### Crystals that contain aluminium: selection by effective electron mass

The aim was to find which of 9 crystals that contain aluminium had an effective electron mass of 0.607 mₑ, within 0.020 mₑ. The effective electron mass was calculated with vdW-DF-cx in SIESTA for one candidate at a time. The calculations used structures that had previously been relaxed with r2SCAN. The following table records the band gap of the candidates, taken from calculations made earlier.

\begin{tabular}{lrr}
\hline
candidate & structure & band gap (eV) \\
\hline
Sc3Al2InN6 & Cm & 1.2 \\
AlF3 & ReO3 type & 7.8 \\
YAl3O6 & C2/m & 4.6 \\
Al3SbAs2 & P3m1 & 0.6 \\
ScAlN2 & Cm & 0.7 \\
LaAlO3 & Imma & 3.7 \\
Al2GaInSbAs3 & P1 & 0.4 \\
Al2GaInSbP3 & P1 & 0.7 \\
Sc3AlIn2N6 & Cm & 1.4 \\
\hline
\end{tabular}

Among crystals that contain aluminium, a larger band gap had been found mostly to go with a larger effective electron mass in earlier results. The search made use of this trend.

The first calculation, for Al2GaInSbP3, yielded 0.145 mₑ. To raise the result, a candidate with a larger band gap was selected, namely AlF3 (7.8 eV). It gave 0.611 mₑ. The crystal was therefore the one sought, and the search concluded.